### Adjusting biaxial strain in the (001) plane in Ta2Nb4AsP5 (Imm2) until the volume per atom matches the target

Goal: a volume per atom of 15.66 Å³ for Ta2Nb4AsP5 (Imm2), within 0.02 Å³, by tuning the biaxial strain in the (001) plane. Calculations: PBEsol in VASP. Runs are possible at -1.5, -0.75, 0, +0.75 and +1.5 % and at no other setting.

The first run, at 0 %, gives 15.78 Å³.

The current value is too high, and stretching a crystal usually gives it more volume. That points me to -0.75 %, which came out at 15.67 Å³. Good enough: the result is within tolerance, and I made two runs in total.